### Which value of the share of As replaced by N brings Al2Ga3InAs6 (P31m) to the wanted formation energy

My goal was a formation energy of −0.4845 eV/atom for Al2Ga3InAs6 (P31m), within 0.0200 eV/atom, by adjusting the share of As replaced by N. I did the calculations in the unnamed code at the PBEsol level. Of all the settings, only 0, 33.3, 66.7, 83.3 and 100 % are open to me for runs.

My first run, at 0 %, gave −0.3218 eV/atom. The value from my first run was too high, and that run had used the last setting available in that direction. That left one side only, so I tried 66.7 % and got −0.4732 eV/atom. This meets the target of −0.4845 eV/atom within the tolerance, and I ended the search after two runs.